The hunt through crystals of space group I-4m2 that contain nitrogen for a given effective electron mass

Which of 11 crystals of space group I-4m2 that contain nitrogen has an effective electron mass of 0.08 mₑ, within 0.01 mₑ? To find out, the effective electron mass is calculated with PBEsol in VASP, one candidate at a time.

Earlier calculations supply one number per candidate, the band gap:

```
candidate   band gap (eV)
Al2GaP2N             0.35
Sc5Al2InN8           2.33
Al2InN3              1.72
YSc2InN4             0.67
Mg4PNCl2             1.56
Mg4SbNCl2            0.51
Al2In2BN5            1.03
Y2ScInN4             0.73
Al2InP2N             0.32
Ga2InN3              0.66
Ga4InN5              0.99
```

A pattern from earlier results for crystals of space group I-4m2 that contain nitrogen helps here: those whose band gap is larger mostly have an effective electron mass that is larger.

1. The search starts with Sc5Al2InN8, whose effective electron mass turns out to be 0.35 mₑ.
2. The result is too high. Aiming lower, we pick a candidate with a smaller band gap, namely Al2GaP2N with 0.35 eV, and obtain 0.11 mₑ.
3. The value is above the target, so the next choice is Al2InP2N, with a smaller band gap of 0.32 eV, and it gives 0.08 mₑ.

That matches the target of 0.08 mₑ within the tolerance, so the search ends with this crystal.